At which biaxial strain in the (010) plane does the volume per atom of GaAl3N4 (Pm) reach 10.852 Å³, within 0.030 Å³? Calculations with PBEsol in the unnamed code are used to find it. The available settings are -2, -1, 0, +1 and +2 %, and runs at any other setting are not possible.

The first run, at 0 %, gives 10.693 Å³. The search moves to +2 %, because the value is too low and stretching a crystal usually gives it more volume. At +2 % the result is 10.999 Å³. A linear estimate from the last two runs puts the target near +1.0 %. The next run is at +1 %, the closest setting available, and gives 10.842 Å³. This is within the tolerance, and the search ends after three runs.